Tuning the volume per atom of VRuO4 (Cmmm) through the biaxial strain in the (001) plane

We determine, through calculations with PBEsol+U in VASP, the biaxial strain in the (001) plane at which the volume per atom of VRuO4 (Cmmm) equals 9.989 Å³ within 0.008 Å³. Only the settings -1, -0.5, 0, +0.5 and +1 % were available for the calculations, and any answer must be drawn from them.

At -0.5 %, the initial run gives 9.967 Å³. The value so far was too low. Because stretching a crystal usually gives it more volume, the next run used 0 %, which gave 10.006 Å³. Although the results for the adjacent settings -0.5 % and 0 % enclose the target of 9.989 Å³, both lie outside the tolerance, so the search found no suitable setting. The closest is 0 %, with 10.006 Å³, and a straight-line estimate puts the crossing at about -0.22 %.